The question is which of 9 crystals that contain barium has a shear modulus of 55.15 GPa, to within 4.00 GPa. The shear modulus is calculated for one candidate at a time with CP2K at the optB88-vdW level. From earlier work, the volume per atom is available for each of the candidates, and is collected in the following table.

\begin{tabular}{lrr}
\hline
candidate & structure & volume per atom (Å³) \\
\hline
Ba2TiO4 & I4/mmm & 15.75 \\
Ba2TiSnO6 & Fm-3m & 13.95 \\
BaTiS3 & P3m1 & 24.16 \\
BaIBr & P3m1 & 45.71 \\
BaTiO3 & cubic perovskite & 13.09 \\
Ba2ZrO4 & I4/mmm & 17.41 \\
Ba2HfO4 & I4/mmm & 16.98 \\
Ba3SrBiSb & Imm2 & 44.12 \\
Ba3SrBiSb & Pmmm & 44.10 \\
\hline
\end{tabular}

Among crystals that contain barium, a larger volume per atom has generally gone together with a lower shear modulus in earlier results. The search makes use of this.

1. Starting with Ba3SrBiSb (Pmmm), one obtains a shear modulus of 14.81 GPa.
2. As the result falls short of the target, the next candidate should have a smaller volume per atom. BaTiS3, with 24.16 Å³, yields 10.86 GPa.
3. That BaTiS3 moves the result away from the target indicates that the volume per atom is only a partial guide. The search is continued. To raise the result, a candidate with a smaller volume per atom is needed, and BaTiO3 (13.09 Å³) is calculated next, giving 111.33 GPa.
4. A straight line through the last two results puts the target at a volume per atom of about 19.28 Å³. Of the remaining candidates, Ba2ZrO4 comes nearest (17.41 Å³), and it gives 56.20 GPa.

The result agrees with the target of 55.15 GPa to within the tolerance, so this crystal is the one required.